Among 11 crystals that contain selenium, we look for one with an entropy at 298 K of 27 J/(K·mol of atoms), to within 1 J/(K·mol of atoms). Each candidate is calculated in turn with PET-OMAD-S, using UPET. Each candidate's mean atomic mass is known in advance. Here they are.

| candidate | structure | mean atomic mass (u) |
|---|---|---|
| Cd4Te3Se | P-43m | 113.9 |
| FeSeS | Pmn2_1 | 55.6 |
| SnPb2Se3 | P-3m1 | 128.3 |
| Ga2Se3 | R-3c | 75.3 |
| Mg2TeSe | Cm | 63.8 |
| ZnHgSe2 | P-4m2 | 106.0 |
| TiSe | WC type | 63.4 |
| Zn4SeO3 | P-43m | 48.6 |
| Zn2HgSe2S | I-4m2 | 86.9 |
| Zn3HgSe4 | P-43m | 89.1 |
| CdHgSeS | P3m1 | 106.0 |

We are guided by earlier results for crystals that contain selenium, in which those with a higher mean atomic mass mostly show a higher entropy at 298 K.

The search begins with Mg2TeSe, whose entropy at 298 K turns out to be 37 J/(K·mol of atoms). Since the value is too high, we pick a candidate with a lower mean atomic mass. That is Zn4SeO3, at 48.6 u, which yields 27 J/(K·mol of atoms). The search is complete after two runs, since this crystal meets the requirement.